### A target formation energy among crystals of space group Amm2

Among 15 crystals of space group Amm2, which reaches a formation energy of -1.6627 eV/atom to within 0.1000 eV/atom? Calculations with VASP at the r2SCAN level, one crystal at a time, decide it. The table lists the mean nearest-neighbour distance of each candidate, taken from earlier calculations.

| candidate | mean nearest-neighbour distance (Å) |
|---|---|
| RuWO5 | 1.88 |
| TaMoSi3Ge | 2.65 |
| La2Cd3Pt3 | 2.91 |
| ZrNbAu2 | 2.85 |
| Hf3NbO8 | 2.04 |
| TaNbMoP3 | 2.49 |
| SrTi3Pb2O9 | 2.02 |
| TiTaNb2Ru4 | 2.67 |
| TiPtSi4 | 2.56 |
| TiMoSi3Ge | 2.63 |
| Zr4Ta2NiGe2 | 2.70 |
| Si22SnC | 2.26 |
| HfTiGe2O6 | 1.90 |
| Al3NiCuRu | 2.52 |
| PbZrO3 | 2.10 |

Earlier results show that, for crystals of space group Amm2, the formation energy is mostly higher when the mean nearest-neighbour distance is larger. This guides which candidate comes next.

The first candidate is Zr4Ta2NiGe2, with a formation energy of -0.4355 eV/atom.

Since the value is too high, we pick Si22SnC with its smaller mean nearest-neighbour distance (2.26 Å) and obtain 0.0793 eV/atom.

Contrary to the rule of thumb, Si22SnC moved the result away from the target. The mean nearest-neighbour distance alone does not decide, and the search continues. Since the value is too high, we pick RuWO5 with its smaller mean nearest-neighbour distance (1.88 Å) and obtain -1.7103 eV/atom.

The search ends with RuWO5: -1.7103 eV/atom, after three runs.